**Matching a required transverse speed of sound within a set of crystals of three elements**

The task: among 10 crystals of three elements, find one with a transverse speed of sound of 1.52 km/s, give or take 0.09 km/s. Each candidate is calculated separately with PET-OMat-S, using UPET 0.3.1. From earlier calculations we already know the mean nearest-neighbour distance of every candidate:

\begin{tabular}{lrr}
\hline
candidate & structure & mean nearest-neighbour distance (Å) \\
\hline
MnFeSb & P-62m & 2.586 \\
Co2SbP & P-6m2 & 2.390 \\
TaNbN2 & Cmc2\_1 & 2.236 \\
Na3Li2Cl5 & C2/m & 2.680 \\
Ta2NbC3 & P-3m1 & 2.230 \\
KNiF3 & cubic perovskite & 2.203 \\
CuAuSn2 & P-6m2 & 2.677 \\
BaCuGe3 & I4mm & 2.739 \\
Ni3AgN & Pm-3m & 2.068 \\
Li2InNi & F-43m & 2.680 \\
\hline
\end{tabular}

To choose the next candidate, we use a trend from earlier results for crystals of three elements: where the mean nearest-neighbour distance is larger, the transverse speed of sound is mostly lower. The first candidate is Co2SbP. Its transverse speed of sound comes out as 2.53 km/s. Since the result exceeds the target, the next candidate has a larger mean nearest-neighbour distance. This is CuAuSn2 (2.677 Å), which gives 1.60 km/s. The result is close enough, so the search can stop here with this crystal.